## Determination of the pressure at which BeSe (zinc blende) attains a target band gap

It was to be determined at which pressure the band gap of BeSe (zinc blende) comes to 2.298 eV within 0.020 eV. Calculations were performed with VASP at the PBEsol level. No runs can be carried out except at 0, 4, 8 and 12 GPa.

At 0 GPa, a value of 2.459 eV was obtained in the first run. A value above the target was obtained in the first run, which used a setting at one end of the range. The search is therefore continued on the one remaining side, with 4 GPa. The result is 2.352 eV. The last step went in the right direction but not far enough. The next run was therefore made further on, at 8 GPa, and gave 2.254 eV. The search is ended without a suitable setting. For the neighbouring settings 4 GPa and 8 GPa, results on either side of 2.298 eV were obtained, and neither lies within the tolerance. The nearest result, 2.254 eV, was given by 8 GPa. Linear interpolation between the two places the target at about 6.2 GPa.